The question is at which pressure the minimum direct gap of BaNaTiBiO6 (F-43m) comes to 1.464 eV, within 0.030 eV. The runs use r2SCAN+D3(BJ)-ATM in the unnamed plane-wave code. Calculations can be done at 0, 3, 6 and 12 GPa and at no other setting.

First run at 0 GPa. Result: 1.311 eV. The first run used a setting at one end of the range. Its value was too low. Only settings on one side remain. The next run uses 6 GPa. It gives 1.618 eV. A linear estimate from the last two runs gives about 3.0 GPa. The run is made at 3 GPa, the nearest setting. Result: 1.468 eV. This matches 1.464 eV within the tolerance. The search stops after three runs.